For Ga3P2N (Cmc2_1), I need the share of P replaced by As that brings the density to 5.80 g/cm³, within 0.05 g/cm³. The runs use LDA in SIESTA. I have no settings other than 0, 25, 50, 75 and 100 % to work with.

At 0 % the result is 4.80 g/cm³. Since the first run sat at an extreme setting and gave too low a value, only one direction is left to search. The next run used 50 %. It gave 5.33 g/cm³.

From a straight line through the last two runs: about 94 %. Next run at 100 %, the closest I can use. Result: 5.80 g/cm³. This is close enough to 5.80 g/cm³. The search ends after three runs.